**A worked example: setting the density of Si5GeSn2 (R3m) through the biaxial strain in the (100) plane**

This section shows how the biaxial strain in the (100) plane needed for a density of 3.74 g/cm³ in Si5GeSn2 (R3m) can be found by calculation. We accept a deviation of 0.01 g/cm³ and use PBE in CP2K 2026.2. It should be kept in mind that runs are possible at -1, 0, +1 and +2 % and at no other settings.

To begin with, we try 0 %, and the result is 3.80 g/cm³. The value so far is too high. We know that stretching a crystal usually lowers its density, so the next setting to try is +2 %. It gives 3.69 g/cm³. A straight line through the last two results reaches the target at about +1.1 %. The nearest available setting is +1 %, which gives 3.74 g/cm³. With this result the target is met within the tolerance. In total the search required three runs.